# Target density for ZrHfSi4 (Pmma), varying the biaxial strain in the (010) plane

The question is at which biaxial strain in the (010) plane the density of ZrHfSi4 (Pmma) comes to 6.41 g/cm³, within 0.01 g/cm³. It is settled by PBE calculations run in VASP. The settings open to us are limited to -0.5, 0, +0.5 and +1 %.

A first calculation at 0 % yields 6.37 g/cm³. Stretching a crystal usually lowers its density. With the current value too low, that points to -0.5 %, which gives 6.41 g/cm³. Target reached within the tolerance after two runs, so no further runs are needed.